**Searching films that contain barium for a wanted minimum direct gap**

Which of 13 films that contain barium has a minimum direct gap of 3.946 eV, within 0.100 eV? To answer this, we run PBE calculations in VASP, one candidate at a time. Each candidate's mean nearest-neighbour distance is known from earlier calculations. The values are as follows.

| candidate | crystal structure | film | mean nearest-neighbour distance (Å) |
|---|---|---|---|
| BaAgO2(001) | Cmcm | 4.4 Å | 2.189 |
| BaO2(001) | I4/mmm | 10.4 Å | 1.900 |
| BaCd2Sb2(11-20) | P-3m1 | 4.9 Å | 2.985 |
| Ba2LaNbO6(010) | C2/m | 9.2 Å | 2.175 |
| BaCO3(11-20) | R3m | 10.8 Å | 1.589 |
| BaCd2BiSb(11-20) | P3m1 | 4.9 Å | 3.016 |
| BaLaGaO4(100) | I4mm | 4.0 Å | 2.157 |
| BaMgC2O6(11-20) | R-3m | 7.6 Å | 1.506 |
| BaSeS(010) | Cc | 9.9 Å | 2.561 |
| Ba2AgSb(110) | Heusler | 14.8 Å | 3.551 |
| BaMg2P2(11-20) | P-3m1 | 13.2 Å | 2.709 |
| Ba3BiN(10-10) | P6_3/mmc | 20.2 Å | 2.920 |
| BaAg2SnSe4(001) | I222 | 8.6 Å | 2.663 |

Among films that contain barium, a larger mean nearest-neighbour distance mostly goes with a smaller minimum direct gap, according to earlier results. This guides which candidate I pick next.

Our first calculation treats BaCd2Sb2(11-20) and gives a minimum direct gap of 1.209 eV.

With the result below the target, we turn to a smaller mean nearest-neighbour distance. The candidate BaCO3(11-20) has a mean nearest-neighbour distance of 1.589 Å and gives 3.957 eV.

This matches 3.946 eV within the tolerance, so the search ends here after two runs.